The aim is to find, among 9 crystals that contain palladium, one with a formation energy of -0.2005 eV/atom (tolerance 0.0200 eV/atom). Each candidate is calculated in turn with MS-B86bl in VASP.

Earlier calculations give the volume per atom of each candidate:

```
candidate	structure	volume per atom (Å³)
Pd3PtSi8	Pm-3m	15.99
Al2Pd	P-62m	15.17
CoPd3Si8	Pm-3m	14.95
Pd3RuSi8	Pm-3m	15.55
In8CoCuPd2	I4/mmm	20.94
TiPd3Si8	Pm-3m	16.51
Ti2PdSi2	P4/mbm	14.79
TiPd7	Fm-3m	14.75
NiPd3Si8	Pm-3m	15.28
```

For crystals that contain palladium, earlier results mostly pair a larger volume per atom with a higher formation energy, and this guides the search.

The search begins with Al2Pd, at -0.6594 eV/atom. Too low. Next is In8CoCuPd2, with the larger volume per atom of 20.94 Å³, giving -0.2119 eV/atom. The target, -0.2005 eV/atom, is met within tolerance, so the search ends with this crystal after two runs.